## Searching crystals of space group Immm for a wanted maximum zone-centre phonon frequency without LO shift

We search 11 crystals of space group Immm for one with a maximum zone-centre phonon frequency without LO shift of 613.7 cm⁻¹, allowing 8.0 cm⁻¹ either way. Each candidate is calculated on its own, with PET-OMAD-S in UPET 0.3.1.

Here is the bulk modulus for each candidate, as found in earlier calculations:

| candidate | bulk modulus (GPa) |
|---|---|
| ZrHf2C3 | 224 |
| Y2InN3 | 161 |
| SnPb4S5 | 53 |
| YSc4N5 | 193 |
| Ta2GeC | 178 |
| TiTa2C3 | 280 |
| Ca2Hf2SiCl5 | 43 |
| ZrTa2C3 | 277 |
| HfTa2C3 | 283 |
| ZrHf4N5 | 261 |
| YIn2N3 | 162 |

Earlier results tell us something useful about crystals of space group Immm: when the bulk modulus is higher, the maximum zone-centre phonon frequency without LO shift is mostly higher as well. This guides which candidate we pick.

The first candidate is Ca2Hf2SiCl5, which gives 469.6 cm⁻¹. Too low. So we look for a higher bulk modulus and choose YIn2N3, at 162 GPa. Its result is 504.3 cm⁻¹. To bring the value up, we go to a crystal with a higher bulk modulus: ZrHf2C3, at 224 GPa. This gives 613.9 cm⁻¹. So this is the crystal we were looking for, and the search stops here after three runs.